This entry seeks the biaxial strain in the (001) plane at which Ta3WC4 (C2/m) has a volume per atom of 10.466 Å³. A deviation of 0.050 Å³ is accepted. The runs use PBE in CP2K 2026.2. Runs are available only at the following settings: -3, -1.5, 0, +1.5 and +3 %.

A first calculation at 0 % yields 10.909 Å³. The result up to now is too high. The relevant fact is that stretching a crystal usually gives it more volume. This points toward −1.5 %. At −1.5 % the value is 10.684 Å³. Drawing a straight line through the last two results gives about −3.0 %. The closest setting available is −3 %. It yields 10.468 Å³. This is close enough to the target. No further runs are needed.